# Value of the pressure for a chosen volume per atom in ZrSi2GeO8 (C2/m)

For ZrSi2GeO8 (C2/m), the pressure is sought at which the volume per atom comes to 9.66 Å³ within 0.02 Å³. The runs use PET-OMat-S in UPET 0.3.1. Calculations are available only at the following settings: 0, 2, 4, 6 and 8 GPa.

The search begins at 8 GPa, with a result of 9.35 Å³. Because pressure lowers the volume per atom and the value so far is too low, 6 GPa is the setting to try next. It gives 9.43 Å³. Drawing a straight line through the last two results puts the target near 0.2 GPa. At 0 GPa, the nearest setting, the value is 9.66 Å³. With this value inside the tolerance, the search is complete after three runs.